## The pressure required for a chosen lattice parameter a in MoN (P6_3/mmc)

At which pressure does the lattice parameter a of MoN (P6_3/mmc) come to 2.798 Å, to within 0.002 Å? We answer this question with PET-OMAD-S calculations in UPET 0.3.1. Calculations are available only at the following settings: 0, 4, 8 and 12 GPa.

We begin at 8 GPa, which yields 2.808 Å.

As the value found so far is too high and pressure usually shortens the lattice parameters, the search continues with 12 GPa. The result at this setting is 2.797 Å.

This lies within the tolerance of the target, and the search ends here after two runs.

For reference, interpolation between the runs gives about 11.64 GPa as the setting for exactly 2.798 Å.